Finding the biaxial strain in the (001) plane that gives Al4CoNi2Pt (I4/mmm) a set mean nearest-neighbour distance

For Al4CoNi2Pt (I4/mmm), we search for the biaxial strain in the (001) plane that brings the mean nearest-neighbour distance to 2.5904 Å. A result within 0.0004 Å counts as a match. The method is EAM, and the program is LAMMPS. The runs are limited to -1.5, -1, -0.5 and 0 %.

We begin with a run at −1 %. It gives 2.5926 Å. The value so far is too high. We know that stretching a crystal usually moves its atoms apart. So the next run used −1.5 %. It gave 2.5906 Å. So the target of 2.5904 Å is met within the tolerance. It took two runs.